The aim is to find the share of Ga replaced by Al at which the mean nearest-neighbour distance of MgGa4CdO8 (F-43m) reaches 1.975 Å, within 0.007 Å. This is determined by a series of LDA calculations in VASP. Within this study, a crystal can be evaluated at 0, 25, 50, 75 and 100 % only.

The initial setting is 50 %. This gives 1.939 Å. The value is too low. Since one run alone does not indicate the direction, a further calculation is performed at 25 %. It yields 1.953 Å.

The previous step went the right way without going far enough. A run at 0 %, beyond it, yields 1.990 Å. Although 1.975 Å lies between the results for 0 % and 25 %, which are adjacent among the available settings, neither result falls within the tolerance. Of the two, 0 % comes closest, with 1.990 Å. Interpolating linearly gives an estimate of about 10 %.